### Candidate search for a given band gap among crystals of space group C2/c

Target: a band gap of 2.32 eV, within 0.20 eV, among 10 crystals of space group C2/c. Candidates are calculated one at a time with optB88-vdW in SIESTA 5.4.2. For each candidate, the mean nearest-neighbour distance is already available from earlier calculations. Values are listed below.

```
candidate	mean nearest-neighbour distance (Å)
SbS2	2.61
LaNbO4	1.99
SbO2	2.06
RhRu2	2.67
MgSiO3	1.72
IrRu2	2.68
MgTiO3	1.85
BaN2	1.73
MgGeO3	1.83
TiGa2O5	1.93
```

Earlier results for crystals of space group C2/c show that those with a larger mean nearest-neighbour distance mostly have a smaller band gap. This guides the choice of candidates. SbO2 is calculated first: 1.80 eV. The value is too low. TiGa2O5, with a smaller mean nearest-neighbour distance of 1.93 Å, comes next and gives 2.24 eV. This crystal satisfies the search for 2.32 eV. Total: two runs.